The density of 10 crystals that contain nitrogen is calculated one candidate after another with MACE-MPA-0 in MACE 0.3.16, until one is within 0.2 g/cm³ of 7.7 g/cm³. Known values of mean atomic mass for each candidate are given in the table.

| candidate | structure | mean atomic mass (u) |
|---|---|---|
| HfTi3N4 | Pmmm | 47.26 |
| TaV2N3 | P-6m2 | 54.14 |
| Zr3HfV2N6 | P-3m1 | 53.17 |
| TiNb2CN2 | I4mm | 45.62 |
| ZrHf2TaN4 | P3m1 | 85.65 |
| Ti6CN5 | C2/m | 30.77 |
| AlInBN3 | P2_1 | 32.44 |
| Al2GaInN4 | I-42m | 36.82 |
| Mg2SiGeN4 | P2_1 | 25.67 |
| Hf2SiN4 | Cc | 63.01 |

Earlier results for crystals that contain nitrogen show that those with a higher mean atomic mass mostly have a higher density. This was used to guide the choice.

The first candidate is Al2GaInN4, with a density of 5.1 g/cm³. Too low a value calls for a higher mean atomic mass. The next candidate, TaV2N3 with 54.14 u, gives 9.4 g/cm³. A straight line through the last two results puts the target at a mean atomic mass of about 47.29 u. Of the crystals left, HfTi3N4 comes nearest, at 47.26 u, and gives 7.7 g/cm³. Since the result agrees with 7.7 g/cm³, this crystal is the one that was looked for.